# Candidates among crystals of two elements with a prescribed Fermi velocity

Among 10 crystals of two elements, a crystal with a Fermi velocity of 10.595 ×10⁵ m/s, within 0.300 ×10⁵ m/s, is sought. Calculations with r2SCAN+SOC in VASP are carried out for one candidate after another. All calculations were performed on structures previously relaxed with PBEsol. The candidates are listed below together with their known mean atomic mass.

```
candidate,structure,mean atomic mass (u)
PtGe,zinc blende,134
Ga2Pt,antifluorite,112
PtSn2,fluorite,144
LuTe,WC type,151
Cd2Pt,antifluorite,140
AgMo3,P4/mmm,99
PdIr,R-3m,149
LuTe,NiAs type,151
LuTe,rock salt,151
LuTe,zinc blende,151
```

A trend known from earlier results for crystals of two elements was used: a higher mean atomic mass mostly goes with a lower Fermi velocity.

For the first candidate, LuTe (NiAs type), a value of 4.130 ×10⁵ m/s is found. Since the value is too low, a candidate with a lower mean atomic mass is chosen. Ga2Pt (112 u) gives 10.879 ×10⁵ m/s. The target 10.595 ×10⁵ m/s is thereby met, so this crystal was taken as the one looked for.